At which biaxial strain in the (0001) plane does the volume per atom of BaTl2 (P6_3/mmc) come to 33.641 Å³? The tolerance is 0.030 Å³. Runs are done with PBEsol in VASP. Calculations can be done for 0, +0.5, +1 and +1.5 % and for no other settings.

Run 1, at 0 %: 32.963 Å³. The result is too low. From physics, stretching a crystal usually gives it more volume. That points to +1 % as the next setting. +1 % gives 33.394 Å³. By a straight line through the last two results, the target lies near +1.57 %. +1.5 % is the closest setting available. It yields 33.623 Å³. The target was 33.641 Å³. This result is within the tolerance. No further runs are needed.